The aim is to find the pressure at which the isotopically pure lattice thermal conductivity at 300 K of BaF2 (fluorite) equals 18.37 W/(m K) to within 0.70 W/(m K). Calculations were performed with PBEsol in GPAW. The computed settings are restricted to 0, 2, 4, 6 and 8 GPa.

A first run was made at 0 GPa. It gives 6.64 W/(m K). An end setting was used first and its value is too low. Only one side is left to search, and 2 GPa comes next, with 9.94 W/(m K). A straight line through the last two runs reaches the target at about 7.1 GPa. The nearest available setting is 8 GPa, which gives 21.45 W/(m K). Drawing a straight line through the last two points places the target at about 6.4 GPa. The run at 6 GPa, the nearest available setting, gives 18.11 W/(m K). This is within the tolerance, and the search ends after four runs.